# Finding the pressure at which ZrHf2TiO8 (Pmm2) reaches a chosen density

Using Quantum ESPRESSO with PBEsol, several runs were made to find the pressure at which ZrHf2TiO8 (Pmm2) has a density of 8.203 g/cm³, allowing a difference of 0.010 g/cm³. No settings other than 0, 1.5, 3 and 4.5 GPa can be used in the calculations.

The search starts at 0 GPa, where the result is 8.072 g/cm³. Because pressure raises the density, and the value at this point is too low, it makes sense to move to 3 GPa. This run gave 8.206 g/cm³. This meets the target of 8.203 g/cm³ within the tolerance, and the search ends.